Question: at which biaxial strain in the (001) plane does the density of GeC3O8 (C2) reach 3.573 g/cm³, within 0.010 g/cm³? I answer it with PBEsol calculations in GPAW. The settings available to me are 0, +1.5, +3 and +4.5 %, and no others.

At 0 % the first run gives 3.702 g/cm³.

The value so far is too high. Since stretching a crystal usually lowers its density, I moved to +3 %, which gives 3.566 g/cm³.

That is inside the tolerance, and I need no further runs.

By interpolation between runs, I put the exact crossing of 3.573 g/cm³ at about +2.85 %.